## Pressure needed for a given density of In2TeSe (R3m)

For In2TeSe (R3m), the pressure is adjusted until the density comes to 6.3 g/cm³, within 0.1 g/cm³. The density is calculated with PBE+D3(BJ) in Quantum ESPRESSO. Runs are available only at 0, 2, 4 and 8 GPa.

Starting at 0 GPa, the calculation gives 5.7 g/cm³.

So far the result is too low. Because pressure raises the density, the search moved to 2 GPa. That run gave 6.0 g/cm³.

A linear estimate from the last two runs puts the target near 4.0 GPa. The closest setting is 4 GPa, which gives 6.3 g/cm³.

The search finished after three runs. The last result is within the tolerance.

Each run described above appears in the table below. The order is the order of computation.

| pressure (GPa) | density (g/cm³) |
|---|---|
| 0 | 5.7 |
| 2 | 6.0 |
| 4 | 6.3 |